# Which of the films that contain lanthanum has the surface energy we need

The question for this entry: which of 15 films that contain lanthanum has a surface energy of 1.390 J/m², within 0.040 J/m²? We calculate the surface energy with PET-MAD-S 1.6 in UPET, one candidate at a time. Before starting, it helps to have the mean nearest-neighbour distance of each candidate at hand. These values come from earlier calculations:

```json
[
  {"candidate": "La2BiTe(001)", "crystal structure": "I4_1/amd", "film": "9.7 Å", "mean nearest-neighbour distance (Å)": 3.22},
  {"candidate": "La2Se2S(11-20)", "crystal structure": "P-6m2", "film": "9.3 Å", "mean nearest-neighbour distance (Å)": 2.82},
  {"candidate": "La3SiI5(010)", "crystal structure": "P-1", "film": "8.7 Å", "mean nearest-neighbour distance (Å)": 3.01},
  {"candidate": "LaHg2(11-20)", "crystal structure": "P6/mmm", "film": "7.5 Å", "mean nearest-neighbour distance (Å)": 3.13},
  {"candidate": "LaScGe(100)", "crystal structure": "I4/mmm", "film": "4.3 Å", "mean nearest-neighbour distance (Å)": 2.83},
  {"candidate": "Ba2LaNbO6(010)", "crystal structure": "C2/m", "film": "9.2 Å", "mean nearest-neighbour distance (Å)": 2.15},
  {"candidate": "LaZn(110)", "crystal structure": "CsCl type", "film": "8.0 Å", "mean nearest-neighbour distance (Å)": 3.18},
  {"candidate": "La2InNi2(100)", "crystal structure": "P4/mbm", "film": "11.3 Å", "mean nearest-neighbour distance (Å)": 2.68},
  {"candidate": "LaGaO3(100)", "crystal structure": "Pnma", "film": "8.3 Å", "mean nearest-neighbour distance (Å)": 2.03},
  {"candidate": "LaNi2Si(11-20)", "crystal structure": "R-3m", "film": "6.0 Å", "mean nearest-neighbour distance (Å)": 2.43},
  {"candidate": "LaAl3Ag(100)", "crystal structure": "I4mm", "film": "8.7 Å", "mean nearest-neighbour distance (Å)": 2.72},
  {"candidate": "LaCu2Ge2(100)", "crystal structure": "I4/mmm", "film": "8.4 Å", "mean nearest-neighbour distance (Å)": 2.54},
  {"candidate": "LaIrSi3(100)", "crystal structure": "I4mm", "film": "8.6 Å", "mean nearest-neighbour distance (Å)": 2.52},
  {"candidate": "LaPdRuSn2(100)", "crystal structure": "I-4m2", "film": "4.5 Å", "mean nearest-neighbour distance (Å)": 2.55},
  {"candidate": "LaNi2Ge2(100)", "crystal structure": "I4/mmm", "film": "6.2 Å", "mean nearest-neighbour distance (Å)": 2.46}
]
```

Earlier results tell us that for films that contain lanthanum, the surface energy is mostly lower when the mean nearest-neighbour distance is larger. That guides the choice here.

Our first calculation is for LaIrSi3(100): 1.290 J/m². Since we fell short, we look for a smaller mean nearest-neighbour distance. LaNi2Si(11-20), at 2.43 Å, gives 1.524 J/m². The linear estimate says a mean nearest-neighbour distance of about 2.48 Å. We pick LaNi2Ge2(100), whose mean nearest-neighbour distance of 2.46 Å is the closest available, and obtain 1.373 J/m². This is close enough to the target of 1.390 J/m², and the search ends with this crystal after three runs.